# Screening of crystals that contain titanium for shear modulus

Calculations with PET-OMat-S in UPET, made for one candidate at a time, are used to identify which of 15 crystals that contain titanium has a shear modulus of 54.05 GPa, within 6.00 GPa.

The following table lists the formation energy of each candidate, known from earlier calculations.

| candidate | structure | formation energy (eV/atom) |
|---|---|---|
| TiNi6Si3Ge3 | P-6m2 | -0.384 |
| TiTa2CN2 | P-3m1 | -1.129 |
| ZrHfTi2Mo8 | P3m1 | -0.051 |
| ZrTiNi2Si4 | Pm | -0.565 |
| TiMoN2 | Cc | -1.008 |
| TiMo2N3 | P6_3/mmc | -0.835 |
| Zr2HfTi4TaSi8 | Cm | -0.768 |
| TiMn6Al3As3 | P-6m2 | -0.306 |
| TiVN2 | P4/mmm | -1.391 |
| TiWCS | P-6m2 | -0.686 |
| TiRu2W | P4/mmm | -0.270 |
| Sc5TiN6 | P-3m1 | -1.939 |
| Ti4CN3 | P4/mmm | -1.575 |
| HfTiCuP3 | Pmm2 | -0.700 |
| TiCuAg2 | P3m1 | 0.069 |

Guided by earlier results for crystals that contain titanium, in which a higher formation energy mostly came with a lower shear modulus, the search picks its candidates accordingly.

1. The first candidate is Zr2HfTi4TaSi8, with a calculated shear modulus of 92.49 GPa.
2. Because the last result is too high, TiMn6Al3As3 is chosen next for its higher formation energy, -0.306 eV/atom. It yields 90.89 GPa.
3. The value is above the target. Moving to a higher formation energy, the search turns to TiCuAg2 (0.069 eV/atom), which gives 23.92 GPa.
4. According to a linear estimate from the last two results, the target corresponds to a formation energy of about -0.100 eV/atom. The nearest remaining candidate is ZrHfTi2Mo8, at -0.051 eV/atom, which yields 55.43 GPa.

Since its value falls within the tolerance, this crystal is the one sought.